**Screening of crystals that contain zinc for a specified refractive index**

Which of the 8 crystals that contain zinc has a refractive index of 2.723, within 0.020? To answer this, candidates were calculated one after another with EV93 in VASP 6.6.1. The geometries were taken from earlier relaxations performed with r2SCAN. For reference, the previously calculated band gap of each candidate is given in the table.

| candidate | band gap (eV) |
|---|---|
| MgZnAlCuTe4 (I-4) | 1.777 |
| ZnSe (wurtzite) | 2.016 |
| La2ZnSiO6 (R-3) | 4.263 |
| ZnS (wurtzite) | 2.930 |
| ZnSnO3 (R3c) | 1.726 |
| Zn2SeS (Cm) | 2.419 |
| ZnS (R3m) | 2.917 |
| Zn2AlCuTe4 (I-42m) | 1.581 |

Earlier data for crystals that contain zinc suggest that the band gap and the refractive index vary in opposite directions: where the band gap is larger, the refractive index is mostly lower. The choice of candidates followed this pattern.

ZnS (wurtzite) was calculated first, with a refractive index of 2.294.

The result lies below the target. The next candidate, Zn2AlCuTe4, has a smaller band gap (1.581 eV) and gave 2.898.

Linear estimation from the two most recent results points to a band gap of about 1.972 eV. Among the remaining crystals, ZnSe, with 2.016 eV, is closest and gave 2.495.

A straight line through the last two results places the target at a band gap of about 1.770 eV. Of the remaining candidates, MgZnAlCuTe4 (1.777 eV) comes closest, and it gave 2.734.

As the value lies within the tolerance, this is the crystal sought, found after four runs.